Lattice parameter a of CdO (rock salt) as a function of share of Cd replaced by Ba

At which share of Cd replaced by Ba does the lattice parameter a of CdO (rock salt) reach 5.15 Å, within 0.04 Å? Calculations with PET-OMAD-S in UPET answer this. The available settings are limited to 0, 25, 50, 75 and 100 %.

The first run, at 0 %, gives 4.70 Å. Run one, at the end of the available range, fell short of the target. This left settings on a single side only. The next choice was 25 %, with a result of 4.94 Å. A linear estimate from the last two results puts the target near 47 %. The closest setting is 50 %, which gives 5.17 Å. This lies within the tolerance of the target, so the search ends.